# Adjustment of share of S replaced by Se to reach a prescribed mean nearest-neighbour distance for ZnHgSnS4 (I-4)

The share of S replaced by Se at which the mean nearest-neighbour distance of ZnHgSnS4 (I-4) reaches 2.4198 Å within 0.0040 Å is sought. It is determined by PBEsol calculations with VASP 6.6.1. The settings available for runs are limited to 0, 25, 50, 75 and 100 %.

At 0 %, a value of 2.3721 Å is obtained. With the end of the range already tried and found too low, the remaining settings all lay on one side. Of these, 25 % was chosen next. It gave 2.3891 Å. A straight line through the last two runs reaches the target at about 70 %. The nearest available setting is 75 %, which gives 2.4303 Å. As the target is bracketed by 25 % and 75 %, the intermediate setting 50 % is taken. It gives 2.4113 Å. No setting meets the target. The target of 2.4198 Å lies between the results for the neighbouring settings 50 % and 75 %, but neither result is within the tolerance. The closest is 50 %, with 2.4113 Å. A straight-line interpolation between the two reaches the target at about 61 %.